This entry documents a search for the biaxial strain in the (0001) plane at which C (P6_3/mmc) attains an elastic constant C12 of 103.3 GPa (tolerance 7.0 GPa), using rev-vdW-DF2 in Quantum ESPRESSO. Results exist for the settings -1.2, 0, +1.2 and +2.4 % only. Intermediate settings were not computed.

At 0 %, the initial calculation yields 184.5 GPa.

The value is higher than required. A second run, at +1.2 %, is needed to see which way it changes, and it gives 140.4 GPa.

From the last two points, a linear estimate puts the target at roughly +2.2 %. The nearest setting is +2.4 %, where the result is 101.9 GPa.

The search therefore ends, having required three runs in total.